**Target lattice parameter a of SiO2 (P6_3/mmc): search over the share of Si replaced by Ti**

At which share of Si replaced by Ti does SiO2 (P6_3/mmc) reach a lattice parameter a of 5.2681 Å, within 0.0300 Å? This is answered with PBEsol calculations in Quantum ESPRESSO 7.5. Only the settings 0, 25, 50, 75 and 100 % are available for calculation.

Starting at 100 %, the result is 5.8990 Å.

A value that is too high at the end of the range leaves only one direction open. This was the case for the first run. The next run used 50 %. The calculation gave 5.5918 Å.

The last step went the right way but not far enough. The next run, further on at 25 %, gives 5.3800 Å.

A larger step in the same direction is needed. The run at 0 % gives 5.2584 Å.

This result matches the target of 5.2681 Å within the tolerance. The search ends here, after four runs.

The table below summarizes the runs described above in their original sequence.

```
share replaced (%)   a (Å)
100                 5.8990
50                  5.5918
25                  5.3800
0                   5.2584
```